It is to be determined at which biaxial strain in the (0001) plane the effective hole mass of K3Sb2Cl9 (P321) is 0.871 mₑ, with a tolerance of 0.005 mₑ. PBEsol calculations in VASP 6.6.1 are used for this. For this question, results can be obtained at -3, -1.5, 0, +1.5 and +3 % only.

A first run was made at 0 %, giving 0.786 mₑ.

As the value is too low and the direction could not yet be judged, a second run was carried out at +3 %. A value of 0.767 mₑ was obtained.

The next run was made on the other side, at −1.5 %, because the last step had gone the wrong way. It gave 0.819 mₑ.

The next run was made further along, at −3 %, because the last step had not gone far enough. It gave 0.873 mₑ.

The tolerance is met, so the search is ended here.

From interpolation between the runs, exactly 0.871 mₑ is estimated to occur at about −2.94 %.